## Search for a target ionisation energy among films with (11-20) faces

Which of 9 films with (11-20) faces has an ionisation energy of 6.1 eV, within 0.1 eV? To answer this, the ionisation energy is computed for each candidate in turn, with LAK in VASP 6.6.1. These calculations used structures relaxed in advance with PBE.

For each candidate, the band gap has been determined in earlier calculations:

| candidate | crystal structure | film | band gap (eV) |
|---|---|---|---|
| LaLuO3(11-20) | P3m1 | 3.8 Å | 3.3 |
| B2PN(11-20) | R3m | 8.7 Å | 0.8 |
| CdHgTeS(11-20) | – | 8 Å, Te at the surface | 1.0 |
| CdHgS2(11-20) | – | 8 Å, S at the surface | 1.6 |
| AlN(11-20) | wurtzite | 9.4 Å | 3.5 |
| In2BiSb(11-20) | R3m | 9.5 Å | 0.6 |
| BiSb(11-20) | R3m | 11.2 Å | 0.3 |
| AlGaInP3(11-20) | P3m1 | 8.0 Å | 2.0 |
| AlB3N4(11-20) | P3m1 | 6.8 Å | 2.6 |

The choice was guided by a trend found in earlier results for films with (11-20) faces: where the band gap is larger, the ionisation energy is mostly higher as well.

For the first candidate, In2BiSb(11-20), the ionisation energy comes out as 4.5 eV.

The value falls short of the target. The next candidate therefore has a larger band gap: AlN(11-20), at 3.5 eV, which gives 6.1 eV.

Its value lies within the tolerance, and it is thus the crystal sought.